For BiSbTe3 (single layer), the biaxial strain in its plane giving a film height of 7.35 Å within 0.02 Å is searched for, using PBEsol as implemented in GPAW. The settings considered here are restricted to 0, +1.5, +3 and +4.5 %.

Starting at +1.5 %, the calculation gives 7.31 Å. The result falls short of the target. A second run, at +3 %, is needed to establish the direction, and it gives 7.19 Å. The last step went in the wrong direction, so 0 %, on the other side, is tried next. It gives 7.42 Å. The results for 0 % and +1.5 % lie on either side of 7.35 Å, and no other settings are available between them. Since both miss the tolerance, the search is concluded without success. The closer result, 7.31 Å, belongs to +1.5 %, and a linear estimate places the target near +1.0 %.